The goal here is to find, among 13 crystals of space group P4/mmm that contain nickel, a crystal with a density of states near the Fermi level of 0.891 states/eV per atom, within 0.040 states/eV per atom. Each candidate is calculated separately with PBEsol in GPAW. For the structure relaxation, PBE was used, which is not the method behind the values shown here.

Before the search begins, the mean atomic mass is known for every candidate. The table lists these values.

```
candidate    mean atomic mass (u)
ZnNi                        62.04
CoNiSi4                     38.33
CoNi2Pd                     70.68
NiSnPF                      56.84
Fe3CoNi2                    57.31
Al3Ga2Ni5                   51.39
Al2NiCu                     44.05
NiRuSi4                     45.35
Fe3Ni2Pt                    80.00
Al4NiCu                     38.36
HfNiSi2                     73.34
Ti2Nb2Co5Ni                 63.49
Al3Ni5Ge2                   51.97
```

The choice of candidate is guided by earlier results for crystals of space group P4/mmm that contain nickel, in which a higher mean atomic mass mostly came with a higher density of states near the Fermi level.

A first calculation for NiRuSi4 gives 0.353 states/eV per atom. That is too low. Moving to a higher mean atomic mass, we take Ti2Nb2Co5Ni, whose mean atomic mass is 63.49 u. Its result is 1.113 states/eV per atom. From a linear estimate, a mean atomic mass of about 58.19 u should hit the target. Of the remaining crystals, Fe3CoNi2 is closest at 57.31 u, and its result is 0.894 states/eV per atom. Since this is close enough to 0.891 states/eV per atom, we have found the crystal and stop here after three runs.